# Finding the pressure that sets the c-axis thermal expansion coefficient at 300 K of MoSi2 (I4/mmm)

For MoSi2 (I4/mmm), the pressure is changed until the c-axis thermal expansion coefficient at 300 K is 5.99 ×10⁻⁶/K, within 0.09 ×10⁻⁶/K. All runs are done with PBEsol in VASP 6.6.1. Only the values 0, 5, 10 and 15 GPa can be sampled in the calculations.

The starting point is 0 GPa. It gives 7.52 ×10⁻⁶/K. Run one used the outermost setting, and the value came out too high. The remaining settings are all on one side. The search moved to 5 GPa. This run gave 6.80 ×10⁻⁶/K. A straight line through the last two runs reaches the target at about 10.6 GPa. The nearest available setting is 10 GPa, which gives 6.24 ×10⁻⁶/K. The value moved toward the target but did not reach it. The next run goes further, to 15 GPa. It gives 5.79 ×10⁻⁶/K. The results for 10 GPa and 15 GPa lie on either side of the target of 5.99 ×10⁻⁶/K. These settings are neighbours. Neither is within the tolerance, so no setting fits. The nearest result is 5.79 ×10⁻⁶/K, from 15 GPa. Between the two, a straight line reaches the target at about 12.8 GPa.